The volume per atom of In3SbAs2 (P3m1) should come to 30.808 Å³, within 0.020 Å³. I searched for the strain along [11-20] under uniaxial stress that does this, using r2SCAN in VASP 6.6.1. The calculations can only be done at -1.5, -0.75, 0, +0.75 and +1.5 %, so those are the values to pick from.

The first run, at 0 %, gave 30.730 Å³. The value is too low. From physics, stretching a crystal usually gives it more volume. So the next run uses +0.75 %. The result is 30.811 Å³. This lies within the tolerance of the target. The search took two runs. Between the runs, an interpolation puts exactly 30.808 Å³ near +0.722 %.